## Searching crystals that contain cobalt for a target density of states near the Fermi level

The task: find one of 14 crystals that contain cobalt whose density of states near the Fermi level is 0.86 states/eV per atom, within 0.04 states/eV per atom. We calculate candidates one by one with WC in FLEUR. Before these calculations we relax all structures with PBEsol. The table gives the known mean atomic mass of each candidate.

```
candidate  structure  mean atomic mass (u)
CoRu          P4/nmm                 80.00
CdCo3N         Pm-3m                 60.64
CoSi       CsCl type                 43.51
CoCu3           Cmme                 62.39
Mn3CoNiPt       P4mm                 79.59
CoNiPtRu3       P4mm                102.65
AlCo       CsCl type                 42.96
CoPt          P4/mmm                127.01
CoNi       CsCl type                 58.81
Fe4Co3Ni        Cmmm                 57.36
NbCoRu2       P4/mmm                 88.49
VCo2Sn       Heusler                 71.88
TaCo         WC type                119.94
CoIrSi4       P4/mmm                 60.58
```

We draw on earlier results for crystals that contain cobalt. In these, a higher mean atomic mass mostly means a higher density of states near the Fermi level. That steers the choice.

The search begins with NbCoRu2, at a density of states near the Fermi level of 1.08 states/eV per atom. Too high. VCo2Sn has a lower mean atomic mass, 71.88 u. Its result is 1.11 states/eV per atom. Here the guide does not hold. VCo2Sn moves away from the target, so the mean atomic mass is not the whole story. We go on. We need a lower value, so we move to a lower mean atomic mass. CoNi has 58.81 u and gives 1.76 states/eV per atom. The rule of thumb fails for CoNi. Its value moves the wrong way. The mean atomic mass explains only part of the trend. The search continues. We need a lower value, so we move to a lower mean atomic mass. AlCo has 42.96 u and gives 0.40 states/eV per atom. The linear estimate gives a mean atomic mass of about 48.32 u. Of the crystals left, CoSi lies nearest, at 43.51 u. We get 0.88 states/eV per atom. This crystal meets the target. No further calculation is needed.